Zn3CdTe2S2 (P-4m2): finding the biaxial strain in the (001) plane that gives the wanted in-plane stress

For Zn3CdTe2S2 (P-4m2), which biaxial strain in the (001) plane gives an in-plane stress of -1.1 GPa? A result within 0.1 GPa counts. We find out with PBE in VASP. Keep the available settings in mind. They are -1.6, -0.8, +0.8 and +1.6 %, and nothing in between.

The first run, at +0.8 %, gives 0.5 GPa.

With the value too high, we look to what we know: more stretching needs more tensile stress. This points to -0.8 %, which gives -0.5 GPa.

Draw a straight line through the last two results. It hits the target near -1.76 %. We run at -1.6 %, the closest setting we have, and get -1.1 GPa.

That is within the tolerance, so the search stops here.